### Finding the share of Zn replaced by Hg that gives MgZn3Cd2O6 (Cm) a chosen lattice parameter b

The goal is to find the share of Zn replaced by Hg that gives MgZn3Cd2O6 (Cm) a lattice parameter b of 3.448 Å, within 0.010 Å. Calculations with PBEsol in Quantum ESPRESSO 7.5 are used for this. The calculations can only be done at 0, 33.3, 66.7 and 100 %.

I started at 0 %. This gives 3.331 Å.

The first result, taken at the outermost setting, was under the target. The search can only move one way from there, so 66.7 % followed, giving 3.445 Å. The result matches 3.448 Å within the tolerance. So the search stops after two runs.